# Solution: choosing one of the germanium-doped crystals by its substitution energy

Here I look among 8 germanium-doped crystals for one with a substitution energy of 2.7 eV within 0.1 eV, calculating each candidate in turn with PBEsol in the unnamed code.

The table below shows the change in volume per atom for every candidate, taken from earlier calculations.

| candidate | crystal structure | defect | change in volume (%) |
|---|---|---|---|
| NiPdSi | Amm2 | Ge-doped, cell of 27 atoms | 0.65 |
| MnCN2 | R-3m | Ge-doped, cell of 32 atoms | 3.51 |
| HfTi3Si8 | C222 | Ge-doped, cell of 36 atoms | 0.48 |
| Ga2Ag2TeS3 | C2 | Ge-doped, cell of 32 atoms | 1.00 |
| BaBiO3 | R-3 | Ge-doped, cell of 30 atoms | −4.79 |
| Fe3Sn | P6_3/mmc | Ge-doped, cell of 24 atoms | −2.24 |
| Sr2As | I4/mmm | Ge-doped, cell of 30 atoms | 0.19 |
| Cs2AlAgCl6 | Fm-3m | Ge-doped, cell of 40 atoms | 1.11 |

I choose using a trend from earlier results for germanium-doped crystals: where the change in volume per atom is larger, the substitution energy is mostly higher as well.

For Ge-doped MnCN2, my first candidate, I obtain 4.2 eV. To bring the value down I need a smaller change in volume per atom, so I calculate Ge-doped Cs2AlAgCl6 (1.11 %) and find 2.9 eV. I draw a straight line through the last two results. It meets the target at a change in volume per atom near 0.74 %, so I take Ge-doped NiPdSi, with 0.65 %, and get 0.8 eV. The result is below the target. Next I try Ge-doped Ga2Ag2TeS3, whose change in volume per atom is larger (1.00 %), and obtain 1.6 eV. I made four runs in total. Taken together with the guiding rule, they narrow the change in volume per atom of the wanted crystal to the range between 1.00 % and 1.11 %. Among the candidates still untried, none has a change in volume per atom there, so I end the search without a result. The closest value was 2.9 eV, for Ge-doped Cs2AlAgCl6.